PET-OMAD-S calculations in UPET locate the biaxial strain in the (010) plane that gives Ag5SbS4 (Cmc2_1) a volume per atom of 19.806 Å³, within 0.030 Å³. The available runs cover -2, -1, 0, +1 and +2 % and no settings in between.

The first run, at 0 %, gives 19.939 Å³.

The current result is too high, and stretching a crystal usually gives it more volume. The search therefore tries -2 % next and obtains 19.696 Å³.

From the last two runs, a linear estimate gives about -1.1 %. The closest setting is -1 %, and it gives 19.823 Å³.

The target is met at -1 %, where the value is 19.823 Å³. The search uses three runs.

The runs described above appear below in chronological order.

| strain (%) | volume per atom (Å³) |
|---|---|
| 0 | 19.939 |
| -2 | 19.696 |
| -1 | 19.823 |